## Screening crystals of space group C2/m that contain oxygen by volume per atom

Among 9 crystals of space group C2/m that contain oxygen, I search for a volume per atom of 14.0 Å³ within 0.4 Å³, using PBE+U in VASP 6.6.1 for one candidate after another. Below, the candidates are listed with their known mean atomic mass.

| candidate | mean atomic mass (u) |
|---|---|
| Rb6Mn2O5 | 54.05 |
| VZn4BiO8 | 46.39 |
| Ca2Ni9O13 | 34.02 |
| BaMn3O6 | 39.81 |
| K3Mn6O13 | 29.77 |
| Cs2K2Fe3O6 | 46.73 |
| Li3Mn2InO6 | 28.46 |
| CsKCr4O9 | 34.93 |
| LuVMn6O12 | 37.38 |

Among crystals of space group C2/m that contain oxygen, those with a higher mean atomic mass have mostly shown a larger volume per atom in earlier results. I relied on this when selecting candidates.

My first calculation is for Cs2K2Fe3O6 and gives 21.0 Å³.

Too high, so next comes CsKCr4O9 with a lower mean atomic mass of 34.93 u, giving 14.2 Å³.

It matches the target of 14.0 Å³, so the search ends with this crystal.